We want to find the biaxial strain in the (001) plane at which the minimum direct gap of Si2Ge (I-4m2) reaches 0.45 eV, within 0.01 eV. We answer this with calculations using PBEsol in VASP 6.6.1. The runs are limited to -1, -0.5, 0, +0.5 and +1 %.

The first run is at +1 %. It gives 0.38 eV.

The search started at one end of the range, and the result was too low. That leaves only the settings on one side. I chose +0.5 % for the next run. The result was 0.45 eV.

So the target of 0.45 eV is met within the tolerance. It took two runs.